## Controlling the mean nearest-neighbour distance of LaMgTl (P-62m) by share of Tl replaced by Ga

For LaMgTl (P-62m), we seek the share of Tl replaced by Ga at which the mean nearest-neighbour distance comes to 3.026 Å within 0.006 Å, using PET-OMat-S calculations in UPET. Calculations are available only at 0, 33.3, 66.7 and 100 %, so the answer must be chosen from these settings.

In the first run, at 66.7 %, the value obtained is 3.062 Å. The value is too high so far, and the direction of change is not yet known, so 33.3 % is tried next. The result is 3.081 Å.

Because the value moved the wrong way, the direction is reversed and 100 % is tried, giving 3.025 Å. This agrees with the target of 3.026 Å within the tolerance, so the search ends after three runs. By interpolation, a value of precisely 3.026 Å is expected near 99.1 %.